Which biaxial strain in the (001) plane gives YZn (CsCl type) the wanted density

I looked for the biaxial strain in the (001) plane that brings the density of YZn (CsCl type) to 5.845 g/cm³, within 0.010 g/cm³, using PBEsol in the unnamed plane-wave code and trying one setting after another. Bear in mind that the calculations can be set up at -2, -1, 0, +1 and +2 % and at no other settings.

I started at 0 % and got 5.866 g/cm³. The value so far was too high, and since stretching a crystal usually lowers its density, the next setting had to lie on the side that corrects this. I chose +2 %, which gave 5.754 g/cm³. I then tried +1 %, between 0 % and +2 %, since the target lies between the results at those two settings. The result was 5.809 g/cm³. The search ended without a match. The target of 5.845 g/cm³ lies between the results for the neighbouring settings 0 % and +1 %, but neither comes within the tolerance. 0 % is the closer one, giving 5.866 g/cm³. Interpolating linearly between the two, the target would be reached at about +0.4 %.

Here are all the runs I just described, in the order I made them:

| strain (%) | density (g/cm³) |
|---|---|
| 0 | 5.866 |
| 2 | 5.754 |
| 1 | 5.809 |